The task is to find the biaxial strain in the (001) plane at which ScAl2GaN4 (Pm) has a mean nearest-neighbour distance of 1.941 Å, within 0.001 Å, using PBE calculations in VASP 6.6.1. The search is confined to -1.6, -0.8, 0, +0.8 and +1.6 %, as these are the only settings at which runs can be made.

The first run, at 0 %, gives 1.931 Å. The result so far is too low, and physics points the way: stretching a crystal usually moves its atoms apart. Moving accordingly to +1.6 % gives 1.941 Å. Close enough: the search is complete.